## Screening crystals that contain magnesium for band gap

Which of 16 crystals that contain magnesium has a band gap of 0.6 eV, within 0.1 eV? The band gap is calculated with PBE in SIESTA, one candidate at a time. Geometries were taken from a prior relaxation with r2SCAN. Known values of the mean atomic mass for all candidates are given below.

| candidate | structure | mean atomic mass (u) |
|---|---|---|
| Mg4Zn3O7 | R-3m | 29 |
| Mg2GeSnO6 | R3 | 34 |
| MgGeP2 | R-3m | 40 |
| MgZnCd6Hg2Se10 | P1 | 98 |
| Mg4Cd3O7 | R-3m | 39 |
| Mg3PbSe4 | Pm-3m | 74 |
| Mg2Zn3O5 | Cm | 32 |
| MgGeO2 | R-3m | 32 |
| MgCd4Ag5 | P4/mmm | 101 |
| MgCdGeSnO6 | R3 | 42 |
| LaLuMgO4 | I4mm | 57 |
| La2MgIn9 | P-3m1 | 111 |
| MgPd3 | I4/mmm | 86 |
| MgO | zinc blende | 20 |
| Mg2TiGeO6 | R3 | 27 |
| Ca2MgWO6 | Fm-3m | 38 |

Among crystals that contain magnesium, a higher mean atomic mass has mostly gone with a smaller band gap in earlier results. The search uses this to pick the next candidate. A first calculation for LaLuMgO4 yields 3.0 eV. With the value too high, the next candidate is La2MgIn9, with a higher mean atomic mass (111 u). It yields 0.0 eV. A straight line through the last two results puts the target at a mean atomic mass of about 100 u. MgCd4Ag5 comes nearest among those left, at 101 u, and gives 0.0 eV. Since the value is below the target, MgZnCd6Hg2Se10 is chosen for its lower mean atomic mass of 98 u. Its result is 0.5 eV. This crystal meets the target of 0.6 eV, so the search stops here.